Using PBEsol in VASP, we will search for the share of Sb replaced by As at which the density of Li3Sb (P6_3/mmc) comes to 2.829 g/cm³, allowing a deviation of 0.030 g/cm³. You cannot pick any value you like here. Runs are possible at 0, 33.3, 50, 83.3 and 100 %, and at no other settings.

Our first try is at 100 %, and it gives 2.533 g/cm³. At this point the search has one direction open: the first run used an end setting and its value was too low. So 83.3 % is next, and it gives 2.639 g/cm³. From the last two runs, a linear estimate puts the target at roughly 53 %. We take 50 %, the nearest available setting, and obtain 2.829 g/cm³. That is within the tolerance of the target, so the search is finished.